We are looking for a crystal among 12 crystals that contain barium with a formation energy of -3.0494 eV/atom, give or take 0.1000 eV/atom. Each candidate is calculated in turn with r2SCAN in GPAW 26.7.0. For each candidate, the volume per atom is already known from earlier calculations:

```
candidate          structure  volume per atom (Å³)
Ba2Si           antifluorite                43.029
BaSrCuP2              Cmc2_1                27.384
BaAu2                 P6/mmm                28.780
Ba2TiSnS6               P4mm                25.800
BaSrHf2O6             P4/mmm                14.320
BaSrHf2O6              Fm-3m                14.333
Ba2TiPbO6               Amm2                14.628
BaSrTi2Te6             P-6m2                31.963
Ba3SrCa2Mo2O12         P-4m2                14.637
Ba2Au2CS               P-6m2                24.247
BaSrSn2Se6              Imm2                29.093
BaPbS2                P2_1/c                31.456
```

The choice is guided by a trend seen in earlier results for crystals that contain barium: the ones with a larger volume per atom mostly have a higher formation energy.

Starting with Ba2TiPbO6, we get -2.6324 eV/atom. That is too high. The next candidate, BaSrHf2O6 (P4/mmm), has a smaller volume per atom (14.320 Å³) and gives -3.6225 eV/atom. That is too low, so we pick a crystal with a larger volume per atom next: BaSrHf2O6 (Fm-3m), whose volume per atom is 14.333 Å³. It gives -3.6179 eV/atom. We stopped here without a match. Going by the results so far and the rule we searched with, the crystal we want should have a volume per atom between 14.333 Å³ and 14.628 Å³, but none of the untried candidates falls in that range. The closest we got was Ba2TiPbO6, at -2.6324 eV/atom.